A value of the biaxial strain in the (001) plane is sought for which YSe (rock salt) has a volume per atom of 23.26 Å³, within 0.06 Å³. The volume per atom is calculated with r2SCAN+rVV10 using VASP. Calculations are available only at the settings -3, -2, -1 and 0 %.

Starting at 0 %, the calculation yields 23.67 Å³.

Because stretching a crystal usually gives it more volume, a value that is too high indicates on which side the search should continue. Accordingly, -1 % is tried next, and 23.25 Å³ is obtained. The target of 23.26 Å³ is thus reached within the tolerance, and the search ends here.